This study seeks the biaxial strain in the (111) plane that brings the strain normal to the plane of C (diamond) to -0.61 %, within 0.06 %, by means of MEAM calculations with LAMMPS 22 Jul 2025. The set of settings at which runs were possible comprises -2.4, -1.2, +1.2 and +2.4 % and no others.

At -2.4 %, the first result is 0.62 %.

The value obtained so far is too high. Since a crystal that is stretched in a plane usually gets thinner across it, the next run used +1.2 %, which gave -0.33 %.

A straight line through the last two runs reaches the target at approximately +2.3 %. The nearest available setting, +2.4 %, gives -0.64 %.

This value lies within the tolerance, and the search therefore ends after three runs.

The table below lists each of the runs discussed, in the order of execution.

| strain (%) | normal strain (%) |
|---|---|
| -2.4 | 0.62 |
| 1.2 | -0.33 |
| 2.4 | -0.64 |